**Tuning the band gap of ZnBe5O6 (Cm) through the biaxial strain in the (001) plane**

We ask at which biaxial strain in the (001) plane the band gap of ZnBe5O6 (Cm) reaches 4.199 eV within 0.007 eV, and answer this with RPBE calculations in SIESTA. The structures come from a prior relaxation with PBE. We compute this quantity only at -1, 0, +1 and +2 %.

Starting at +2 %, we obtain a value of 4.137 eV. Because the first run sits at an extreme setting and its value falls short of the target, every remaining candidate lies on one side. The next run uses 0 % and yields 4.212 eV. With the target between the values at 0 % and +2 %, the next run goes to +1 %. It yields 4.177 eV. Neither 0 % nor +1 % yields a result within the tolerance, although the target of 4.199 eV lies between them. We report 0 % as the closest, with 4.212 eV, and a straight line through both results meets the target at about +0.4 %.

The complete set of runs, in the order we ran them, is as follows.

| strain (%) | band gap (eV) |
|---|---|
| 2 | 4.137 |
| 0 | 4.212 |
| 1 | 4.177 |